Using PBE in VASP, we calculate the density of 12 crystals of space group Imma one by one until a value of 1.1 g/cm³, within 0.2 g/cm³, is found. The mean atomic mass of each candidate is already known and is listed below.

```
candidate  mean atomic mass (u)
Si2O                      24.06
SiSe3                     66.25
SnP2                      60.22
K                         39.10
HfSi2                     78.22
ZrS2                      51.78
Al2Si                     27.35
GaInSeS4                  55.96
Si2Ge                     42.93
NbSnSe4                   87.92
SiO2                      20.03
LiBH3                      4.15
```

The choice of candidates follows a trend from earlier results for crystals of space group Imma: a higher mean atomic mass mostly comes with a higher density.

For Si2Ge, the first candidate, the density comes out as 3.3 g/cm³.

This is above the target, so a crystal with a lower mean atomic mass is next: SiO2, with 20.03 u. It gives 1.7 g/cm³.

Drawing a straight line through the last two points gives a mean atomic mass of about 11.44 u for the target. LiBH3, with 4.15 u, is the nearest of those left and gives 1.2 g/cm³.

With a result matching 1.1 g/cm³, this crystal is the one sought, identified after three runs.